It was to be determined at which biaxial strain in its plane the minimum direct gap of W2MoSe3S3 (single layer) comes to 1.496 eV within 0.020 eV. Calculations were performed with GPAW at the PBE level. No runs can be carried out except at 0, +1, +2 and +3 %.

The search was started at 0 %. The result was 1.608 eV. A value above the target was obtained in the first run, which used a setting at one end of the range. The search is therefore continued on the one remaining side, with +2 %. The result is 1.393 eV. The last two results, joined by a straight line, place the target at about +1.0 %. At +1 %, the nearest setting available, 1.496 eV was obtained. The tolerance is met, and the search is concluded with three runs in total.